Using Quantum ESPRESSO 7.5 with PBEsol, runs at several settings were made to find the strain along [1-100] under uniaxial stress at which the density of Co5Cu (P-62m) is 9.315 g/cm³, within 0.006 g/cm³. Only the settings 0, +1.2, +2.4 and +3.6 % were available for the runs.

I started with a run at 0 %, which gives 9.443 g/cm³. Physics gives a clear hint here: stretching a crystal usually lowers its density. With the value too high, the next setting to try was +1.2 %, and it produced 9.397 g/cm³. From a linear estimate based on the last two runs, the target should be reached at about +3.3 %. Running at the nearest available setting, +3.6 %, gives 9.314 g/cm³. As this falls within the allowed deviation from 9.315 g/cm³, the search stopped here, having taken three runs in total.